## A wanted volume per atom among crystals of space group Pnnm

Among 9 crystals of space group Pnnm, I want one whose volume per atom is 10.61 Å³, within 0.50 Å³. I run SevenNet-0 in SevenNet, one candidate after another. The table gives the known mean atomic mass of every candidate.

```
candidate,mean atomic mass (u)
Ca3In2P4,52.6
FeTe2,103.7
FeSe2,71.3
MoSb2,113.2
RuAs2,83.6
FeS2,40.0
AlGaCu2O4,36.0
FeP2,39.3
CaI2,98.0
```

Previous results for crystals of space group Pnnm link mean atomic mass and volume per atom. Those with a higher mean atomic mass mostly have a larger volume per atom, and I choose on that basis.

I begin with CaI2 and get a volume per atom of 42.93 Å³. Too high. Moving to a lower mean atomic mass, the next choice is FeP2 (39.3 u), which yields 12.71 Å³. The result is above the target, so the next pick has a lower mean atomic mass. That is AlGaCu2O4, with 36.0 u, and it gives 10.79 Å³. This crystal fits, which ends the search.